A target mean nearest-neighbour distance among crystals that contain iridium

Target: a mean nearest-neighbour distance of 2.50 Å, within 0.01 Å, among 12 crystals that contain iridium. Each candidate is calculated in turn using LDA in VASP. Each candidate's mean atomic mass is known in advance:

| candidate | mean atomic mass (u) |
|---|---|
| Al8Co3Ir5 (Amm2) | 84.61 |
| PdPtIrSi3 (P4mm) | 96.33 |
| CuIr (Cmmm) | 127.88 |
| PdIr2Si3 (P4mm) | 95.85 |
| IrBiS (Pmn2_1) | 144.42 |
| IrSi (P2_13) | 110.15 |
| MgZrTlIr (F-43m) | 128.03 |
| Hf2AgIrSn2 (R3m) | 149.08 |
| CuIr (WC type) | 127.88 |
| IrSn (P6/mmm) | 155.47 |
| IrSn2 (fluorite) | 143.21 |
| Al4Ir2Ru2Mo (P3m1) | 87.83 |

Earlier results for crystals that contain iridium show that those with a higher mean atomic mass mostly have a larger mean nearest-neighbour distance, which guides the choice. The search starts with PdPtIrSi3, which gives 2.59 Å. The last result is too high, so a crystal with a lower mean atomic mass comes next: Al8Co3Ir5, at 84.61 u. It gives 2.50 Å. This crystal is the one sought, and the search ends.